# The density of crystals of space group Pm: locating a target value

Which of the 13 crystals of space group Pm has a density of 8.35 g/cm³? A result within 0.20 g/cm³ is accepted, and the density is obtained for each candidate separately from MACE-MPA-0+D3(BJ) calculations in MACE 0.3.16. The mean atomic mass of each candidate is already known and is listed below.

| candidate | mean atomic mass (u) |
|---|---|
| Zn3BeCd4Se8 | 80.41 |
| ZrSi4GeN8 | 27.73 |
| GaIn3As4 | 89.23 |
| Ga8Te2Se5S | 77.49 |
| GeSnSe2S2 | 68.90 |
| W4Se3S5 | 94.38 |
| Al2Ga2As3P | 56.14 |
| Hf3Si3N8 | 52.27 |
| ZrHfPb2O6 | 78.01 |
| Ga2In2As3N | 75.98 |
| Sn4Se3S5 | 72.67 |
| Al2GaBSb4 | 77.69 |
| ZrSi2N4 | 29.06 |

Earlier results for crystals of space group Pm show a tendency for a higher mean atomic mass to go with a higher density, and this tendency guides the search. The search is begun with Sn4Se3S5, for which 5.16 g/cm³ is obtained. As the result is too low, W4Se3S5 is taken next, its mean atomic mass of 94.38 u being higher. The calculation gives 8.31 g/cm³. The search is concluded here, as this crystal gives the required value.